# Adjusting biaxial strain in the (0001) plane to reach a chosen density of states near the Fermi level in ReMoSe2S2 (P-6m2)

The task was to determine at which biaxial strain in the (0001) plane ReMoSe2S2 (P-6m2) has a density of states near the Fermi level of 0.510 states/eV per atom to within 0.007 states/eV per atom. I answered it with r2SCAN+D3(BJ) runs in VASP. I can only run calculations at the following settings: -1, -0.5, 0, +0.5 and +1 %.

At 0 %, the first result was 0.475 states/eV per atom. With the value too low and only one run done, I chose −1 % as a probe. It gave 0.411 states/eV per atom. The linear estimate from the two latest runs is +0.55 %. Taking the nearest setting, +0.5 %, I obtained 0.515 states/eV per atom. The result lies within the tolerance of the target, so no further runs are needed.